## Searching crystals of space group C2/m for a target volume per atom

We look for a crystal with a volume per atom of 14.87 Å³, give or take 1.00 Å³, among 16 crystals of space group C2/m. The volume per atom is computed for one candidate after another, with r2SCAN in VASP 6.6.1.

The table below lists the mean atomic mass of each candidate, which is already known.

\begin{tabular}{lr}
\hline
candidate & mean atomic mass (u) \\
\hline
Al3Cu2 & 41.6 \\
Te & 127.6 \\
TiO2 & 26.6 \\
Hg & 200.6 \\
NbSb2 & 112.1 \\
Mg2C3 & 16.9 \\
BaH4 & 28.3 \\
H & 1.0 \\
Cs & 132.9 \\
NiO2 & 30.2 \\
Si & 28.1 \\
Na & 23.0 \\
Ti3O5 & 27.9 \\
Ta2H & 121.0 \\
Pb & 207.2 \\
AgO2 & 46.6 \\
\hline
\end{tabular}

Among crystals of space group C2/m, a higher mean atomic mass has mostly gone with a larger volume per atom in earlier results. We use that to guide the choice. First up is Mg2C3, with a volume per atom of 10.86 Å³. Below the target. TiO2 has a higher mean atomic mass, 26.6 u, and gives 11.00 Å³. That is too low, so a crystal with a higher mean atomic mass is next: NiO2, whose mean atomic mass is 30.2 u. It gives 9.95 Å³. The step to NiO2 went against expectations and away from the target. The mean atomic mass alone does not decide the outcome, and we continue from here. As the result falls short of the target, we turned to a crystal with a higher mean atomic mass, namely Al3Cu2 (41.6 u), which yields 14.54 Å³. This is the crystal we were looking for, so the search stops here.